### Sn (I4/mmm) and thickness of a film with (110) faces: a step-by-step search for a wanted density of states near the Fermi level

In this example we want to find the thickness of a film with (110) faces at which the density of states near the Fermi level of Sn (I4/mmm) comes to 0.592 states/eV per atom, within 0.008 states/eV per atom. We answer this with calculations using PBE in Quantum ESPRESSO. Only 5, 10, 15.1 and 20.1 Å are available as settings for the runs, and any answer must be chosen from among them.

A first run at 10 Å gives us 0.517 states/eV per atom. The value is below the target. Since one run does not show the direction, we try 20.1 Å next and get 0.589 states/eV per atom. That result is close enough to the target, 0.592 states/eV per atom, and the search ends after two runs.